The strain along [100] under uniaxial stress needed for a target mean nearest-neighbour distance in YAlGa2N4 (Pm)

This search looks for the strain along [100] under uniaxial stress at which the mean nearest-neighbour distance of YAlGa2N4 (Pm) hits 1.9560 Å to within 0.0005 Å, using PET-OMat-S as implemented in UPET 0.3.1. Calculations can be done at -1.6, -0.8, 0, +0.8 and +1.6 %, and at no other setting.

Starting point: 0 %, which gives 1.9586 Å. The value so far is too high. Since stretching a crystal usually moves its atoms apart, the next setting to try is -1.6 %, which gives 1.9539 Å. Fitting a straight line to the last two runs gives an estimate of about -0.89 %. We take -0.8 %, as close as we can get, and obtain 1.9561 Å. This is close enough to the target of 1.9560 Å, and the search stops after three runs.